Biaxial strain in the (010) plane as a control of the band gap in Si2GeO6 (C222)

At which biaxial strain in the (010) plane does the band gap of Si2GeO6 (C222) come to 5.29 eV, within 0.01 eV? We answer this with r2SCAN calculations in GPAW. The geometries entering these calculations had been relaxed with PBEsol. Calculations are available only at 0, +1, +2 and +3 %.

A first run at 0 % returns 5.35 eV. The first run sat at the edge of the available settings and exceeded the target. The search therefore moved inward to +2 %, where the result was 5.21 eV. A straight line through the last two runs reaches the target at about +0.9 %. The nearest available setting, +1 %, gives 5.29 eV. This result lies within the tolerance, which ends the search after three runs.